Question: which share of Li replaced by Ag brings the volume per atom of Li3In2 (R-3m) to 19.443 Å³, within 0.040 Å³? We use r2SCAN calculations in the unnamed plane-wave code to find out. The available settings are 0, 33.3, 66.7 and 100 %. No other values can be used.

The search starts at 0 %, with a result of 18.946 Å³. The first run used the setting at one end of the range, and its value is too low. Only settings on one side are left. The next run uses 33.3 %. It gives 19.023 Å³. The result moved toward the target but did not reach it. So we go on to 100 % and get 19.749 Å³. A straight line through the last two points crosses the target near 72 %. The closest setting we can run is 66.7 %. It gives 19.441 Å³. This is close enough to 19.443 Å³. We stop after four runs.